The question in this part is which of 9 single layers has an ionisation energy of 5.292 eV, within 0.200 eV, where the ionisation energy is calculated for one candidate at a time with HSE06@PBE in GPAW. Before these calculations, the structures of the crystals had been relaxed with a different method, rev-vdW-DF2. The table below gives the band gap for each candidate, taken from earlier calculations.

```
candidate,band gap (eV)
PbBrF,3.97
MoSnO5,4.28
MgCl2,7.44
GeC,2.84
PtS2,2.66
LiH2NO3,4.46
WCl2O2,3.32
GeBi2Te4,1.40
TlI,3.41
```

Since earlier results for single layers show that a larger band gap generally comes with a higher ionisation energy, this was used as a guide in the search. The first candidate is TlI, whose ionisation energy comes out as 5.688 eV. The value is above the target, so the search moves to a candidate with a smaller band gap. This is WCl2O2, whose band gap is 3.32 eV, and it gives 8.998 eV. The value for WCl2O2 moved away from the target instead of toward it, so the band gap is not the whole story, and further candidates were tried. Since the result is too high, I chose a crystal with a smaller band gap next, namely GeBi2Te4 (1.40 eV), and it gives 5.397 eV. That is within the tolerance, which identifies this crystal as the one being searched for.